# Finding the share of Si replaced by Sn that gives Si3Ge3N8 (Pm) the wanted volume per atom

Here we search for the share of Si replaced by Sn that gives Si3Ge3N8 (Pm) a volume per atom of 13.209 Å³, within 0.200 Å³. Each run is a calculation with r2SCAN in the unnamed plane-wave code. For this question, the runs are limited to 0, 33.3, 66.7 and 100 %. Other settings cannot be computed here.

The first run, at 0 %, gives 11.328 Å³. Here is what we know so far: the first run used the end of the range, and its value is too low. The remaining settings all lie on one side of it. Trying 66.7 % next, we get 13.330 Å³. We have hit the target of 13.209 Å³ closely enough, so no more runs are needed. In total the search took two runs.